The aim here is to find the shear strain between [010] and [100] at which SnO2 (Pbcn) attains a maximum zone-centre phonon frequency without LO shift of 717.5 cm⁻¹, to within 0.5 cm⁻¹. The answer comes from calculations with PBEsol, run in the unnamed code. Calculations are available only at the following settings: 0, +1.8, +3.6 and +5.4 %.

An initial run is made at +1.8 %, and it gives 714.4 cm⁻¹. Because the value is below the target and its trend is not yet known, the next run is placed at +3.6 %. It gives 717.8 cm⁻¹.

The value is acceptably close to 717.5 cm⁻¹, and no further runs are required. Between the runs, the value should pass through exactly 717.5 cm⁻¹ at approximately +3.44 %.